Target: a mean nearest-neighbour distance of 1.9410 Å ± 0.0007 Å for Li2TaNbO6 (R3), by adjusting the biaxial strain in the (11-20) plane. Calculations: PET-OMat-S, UPET. Only the settings -2.25, -1.5, -0.75 and 0 % are available for runs.

A first run at 0 % yields 1.9456 Å.

So far the result is too high. It is known that stretching a crystal usually moves its atoms apart, so -0.75 % is the next setting to try. It gives 1.9407 Å.

This meets the target of 1.9410 Å within tolerance, and the search ends after two runs in total.

Between the runs, exactly 1.9410 Å corresponds to about -0.704 %.